One at a time, 13 crystals that contain phosphorus are calculated with PBEsol in VASP until one has a mean nearest-neighbour distance of 2.3915 Å, within 0.0200 Å.

The table lists the known mean atomic mass of every candidate.

```
candidate          mean atomic mass (u)
GaIn5As2P4 (P1)                    76.5
Al7As2P3N2 (Cm)                    32.8
Ga2InSb2P (P3m1)                   88.1
In6SbAs2P3 (P3m1)                  87.8
Na2PHO4 (P2_1)                     17.7
Zn2PI (R3m)                        72.2
Al2BAsP2 (I-4m2)                   33.6
Ga3In2As2P3 (R3m)                  68.2
GaB3P4 (P-43m)                     28.3
In5BP2N4 (P3m1)                    58.6
NiPdP (P-62m)                      65.4
K5NaP2 (P3m1)                      35.1
Al2InP3 (Imm2)                     43.6
```

In earlier results for crystals that contain phosphorus, mean atomic mass and mean nearest-neighbour distance mostly rise together, a higher mean atomic mass coming with a larger mean nearest-neighbour distance. The next candidate is chosen accordingly. Calculated first, Al7As2P3N2 gives 2.1725 Å. Too low. Moving to a higher mean atomic mass, the next candidate is Al2InP3 (43.6 u), which yields 2.3899 Å. This crystal is the one looked for, found after two runs.